Selecting a crystal by Fermi velocity from crystals of two elements

To find which of 13 crystals of two elements has a Fermi velocity of 2.934 ×10⁵ m/s within 0.200 ×10⁵ m/s, I calculated the candidates one by one using Quantum ESPRESSO 7.5 at the LDA level. I took the structures from an earlier relaxation with r2SCAN.

The search draws on the known mean atomic mass of each candidate, given in this table.

```
candidate           mean atomic mass (u)
Au3Pd (Pmm2)                       174.3
NiSi (P6_3/mmc)                     43.4
TiAl (P4/nmm)                       37.4
NbNi3 (I4/mmm)                      67.2
ZrSi (Cmmm)                         59.7
AgPt (R-3m)                        151.5
AlCo (CsCl type)                    43.0
Mo2N (R-3m)                         68.6
Nb2W (I4/mmm)                      123.2
PdTe (rock salt)                   117.0
TiPd (Pmma)                         77.1
Ni3Pt (Cu3Au type)                  92.8
ZrAl (Cmcm)                         59.1
```

The choice was guided by earlier results for crystals of two elements, in which a higher mean atomic mass mostly came with a higher Fermi velocity.

A first calculation for AgPt gave 8.207 ×10⁵ m/s. With the result too high, a lower mean atomic mass was called for, and ZrAl (59.1 u) came next, giving 3.806 ×10⁵ m/s. From the last two results, a linear estimate pointed to a mean atomic mass of about 40.8 u. Among the remaining candidates, AlCo was closest, with 43.0 u, and its result was 3.089 ×10⁵ m/s. With this result inside the tolerance, this crystal is the one sought, found after three runs.